# CdF2 (rutile): which biaxial strain in the (001) plane gave the minimum direct gap we were after

The question was at which biaxial strain in the (001) plane the minimum direct gap of CdF2 (rutile) would reach 2.749 eV, within 0.006 eV, and we answered it with PBEsol calculations in GPAW 26.7.0. Only the settings -2.4, -1.2, 0, +1.2 and +2.4 % are admissible for the calculations.

To begin with we ran at −2.4 %, and the result was 2.674 eV.

That first run, at the outermost setting, gave a value that was too low. Nothing lay past it, so we went the other way to 0 %, and the result was 2.705 eV.

A straight line through the last two runs reached the target at about +3.4 %. The nearest setting available was +2.4 %, and it gave 2.762 eV.

We had the target bracketed by 0 % and +2.4 %, so we picked +1.2 % from the range between them and got 2.731 eV.

The target, 2.749 eV, fell between the results for +1.2 % and +2.4 %, two settings right next to each other. Neither result was close enough, so the search stopped there. The best we had was +2.4 %, at 2.762 eV. Interpolating linearly, we estimated that the target lay at about +1.9 %.